We look for a crystal among 16 crystals that contain tin whose volume per atom is 14.84 Å³, to within 0.50 Å³. Each candidate is calculated in turn, using rev-vdW-DF2 in VASP.

Below, the candidates are listed with their known mean atomic mass.

| candidate | mean atomic mass (u) |
|---|---|
| WSnTe3Se (P3m1) | 127 |
| Ge2SnPb2C (P3m1) | 115 |
| WSnS4 (Cm) | 72 |
| ZnGe2SnO4 (I4mm) | 49 |
| PdSnSe4 (P2/m) | 90 |
| Sn2PbO3 (P4/nmm) | 82 |
| TaPt2SnSe8 (P2/m) | 110 |
| NbGeSnC (R3m) | 74 |
| SnF2 (P2_12_12_1) | 52 |
| Hf2SnTe2Se4 (P3m1) | 116 |
| HfSi3SnC3 (R3m) | 52 |
| GeSn4C3 (R3m) | 73 |
| NbSnS4 (C2/m) | 57 |
| HfSi5SnC5 (P3m1) | 41 |
| MoSnTeSe3 (P3m1) | 97 |
| SnTeS (P3m1) | 93 |

Within crystals that contain tin, the mean atomic masses and volumes per atom from earlier results mostly rise together. A higher mean atomic mass thus points to a larger volume per atom. This guides which candidate is tried next.

The search begins with SnTeS, which gives a volume per atom of 27.28 Å³. The target is lower than this result. A candidate with a lower mean atomic mass is therefore chosen. HfSi5SnC5, at 41 u, gives 12.69 Å³. From a linear estimate through the last two points, the target lies at a mean atomic mass of about 49 u. ZnGe2SnO4, at 49 u, comes closest and returns 14.90 Å³. This crystal fulfils the target of 14.84 Å³. The search is complete.